Calculations with LAK in VASP locate the strain along [001] under uniaxial stress at which the transverse strain of CdS (zinc blende) comes to 0.23 %, accepting a deviation of 0.04 %. We compute this quantity only at -1, -0.5, +0.5 and +1 %.

A first calculation at +1 % gives -0.43 %. The value so far is too low. Since a crystal that is stretched in one direction usually shrinks across it, the next run uses +0.5 %, which gives -0.22 %. Drawing a straight line through the two latest results places the target at about -0.57 %. At the nearest setting, -0.5 %, we find 0.22 %. The result meets the tolerance, and no further runs are needed.

The table below lists all runs described above in the order in which we performed them.

```
strain (%)  transverse strain (%)
1                           -0.43
0.5                         -0.22
-0.5                         0.22
```